Which of the 12 crystals that contain chromium has a density of 9.4 g/cm³, within 0.2 g/cm³? To answer this, candidates were calculated one after another with PBEsol in VASP. The mean atomic mass, which is already known for every candidate, is listed below.

```
candidate  structure  mean atomic mass (u)
Ba2MnCrO6     P4/mmm                 47.76
Na2CrPdF7       Imma                 30.67
CrSi2         P6_222                 36.06
Cr2CuS4       spinel                 42.25
TiCrSiN          R3m                 35.49
CrAlWC        P6_3mc                 68.71
TiCr2MoN4       P2/m                 37.98
CrBiO3           R3c                 61.79
NbCrB7C           Pm                 23.26
CrMo2N3         R-3c                 47.65
CrMoN2      P6_3/mmc                 43.99
Ba2MgCrO6     P4/mmm                 44.70
```

Among crystals that contain chromium, earlier results show that a higher mean atomic mass generally goes with a higher density. This trend guided the choice of candidates.

The initial candidate was Cr2CuS4, whose density came out at 4.3 g/cm³. Since the value was too low, CrAlWC was calculated next, its mean atomic mass of 68.71 u being higher. The result was 9.5 g/cm³. This crystal thus satisfies the target of 9.4 g/cm³ and concludes the search.